Screening crystals that contain tantalum for a given mean nearest-neighbour distance

Here we search 10 crystals that contain tantalum for a mean nearest-neighbour distance of 1.6885 Å, allowing 0.0300 Å. The calculations use PBE in SIESTA 5.4.2 and treat one candidate at a time.

Each candidate comes with a known mean atomic mass, listed here.

| candidate | mean atomic mass (u) |
|---|---|
| TaNbP2O10 (Pm) | 35 |
| HfTa2N3 (P-6m2) | 97 |
| Ta3SbO10 (P4mm) | 59 |
| TaNbN2 (P-6m2) | 75 |
| TaAsO5 (C2/c) | 48 |
| Hf2TaVSi4 (Pmmm) | 88 |
| BaSrTa2O6 (Amm2) | 68 |
| TaSiC2 (P6_3mc) | 58 |
| ScTaO4 (Cmmm) | 48 |
| ZrTaMn (Imma) | 109 |

To choose among the candidates, we use a trend seen in earlier results for crystals that contain tantalum: those with a higher mean atomic mass mostly show a larger mean nearest-neighbour distance.

The calculation for TaAsO5 comes first and gives 1.7876 Å.

That lies above the target, so we look for a lower mean atomic mass. The choice is TaNbP2O10, whose mean atomic mass is 35 u, and the result is 1.6677 Å.

With this, the target of 1.6885 Å is met, and the search among the crystals ends.